# A prescribed band gap for ZnSe (wurtzite) and the thickness of a film with (10-10) faces required to reach it

For ZnSe (wurtzite), the thickness of a film with (10-10) faces is sought at which the band gap amounts to 1.59 eV, with a tolerance of 0.03 eV. Calculations with PBEsol in VASP serve to find it. The settings open to calculation are restricted to 3.4, 6.9, 10.3 and 13.8 Å.

A value of 2.29 eV results from the first run, at 3.4 Å. The first run was made at the outermost setting available, and the value it gave lies above the target. Only settings on one side therefore remain, and the next run is made at 10.3 Å, which gives 1.70 eV. The last step went in the right direction but not far enough, so the next run is made at 13.8 Å. It gives 1.60 eV. This is within the tolerance, and the search ends.